The question for Pb2TeS (C2/m) is at which strain along [001] under uniaxial stress its transverse strain reaches 1.048 %, within 0.100 %. We are answering it with PBEsol calculations in VASP 6.6.1. Runs are only possible at -3, -1.5, +1.5 and +3 %.

At -1.5 %, the starting point, the result is 0.494 %. So far the result is too low. Since a crystal that is stretched in one direction usually shrinks across it, we moved to -3 % next, and that gave 1.001 %. This meets the target of 1.048 % within the tolerance, and the search is finished.